The task is to find, among 10 films with (11-20) faces, a crystal whose ionisation energy is 5.6 eV to within 0.1 eV. I run PBEsol calculations in VASP for one candidate after another. The crystal structures used here had already been relaxed with LDA.

For each candidate, the band gap is known from earlier calculations and is given here.

| candidate | crystal structure | film | band gap (eV) |
|---|---|---|---|
| Cd2TeSe(11-20) | P3m1 | 8.8 Å | 1.60 |
| GaInN2(11-20) | P3m1 | 8.3 Å | 0.80 |
| Si2Ge3Sn(11-20) | P3m1 | 8.0 Å, H-capped | 1.09 |
| Hg2TeSe(11-20) | P3m1 | 8.8 Å | 0.79 |
| Ba2PCl(11-20) | R-3m | 11.4 Å | 0.73 |
| Al2SbAs(11-20) | R3m | 18.7 Å | 0.46 |
| Al2GaP3(11-20) | P3m1 | 9.6 Å | 0.87 |
| MgSiO3(11-20) | R-3 | 7.1 Å | 3.62 |
| AlInSbAs(11-20) | P3m1 | 8.5 Å | 1.00 |
| ScInCdO4(11-20) | R3m | 8.5 Å | 1.64 |

Earlier results on films with (11-20) faces link a larger band gap to a higher ionisation energy in most cases, and I rely on that when picking candidates.

1. The first candidate is MgSiO3(11-20). Its ionisation energy comes out as 6.7 eV.
2. Since the value is too high, I choose a crystal with a smaller band gap, namely Cd2TeSe(11-20) at 1.60 eV. Its result is 5.5 eV.

That matches the target of 5.6 eV, and I stop after two runs.